Tuning the volume per atom of ZrWMo2Te6Se2 (Pm) through the pressure

Which pressure puts the volume per atom of ZrWMo2Te6Se2 (Pm) at 21.894 Å³, allowing 0.200 Å³ either way? Runs with rev-vdW-DF2 in VASP provide the answer. The calculations could be run only at 0, 2, 4 and 8 GPa.

At 0 GPa, the first calculation yields 25.201 Å³. The result is too high. Basic physics says that pressure lowers the volume per atom. This makes 4 GPa the sensible next setting. It returns 23.164 Å³. Drawing a straight line through the last two results points to about 6.5 GPa. The closest setting we can use is 8 GPa. It gives 21.948 Å³. It lies within the tolerance of the target. No further run is needed.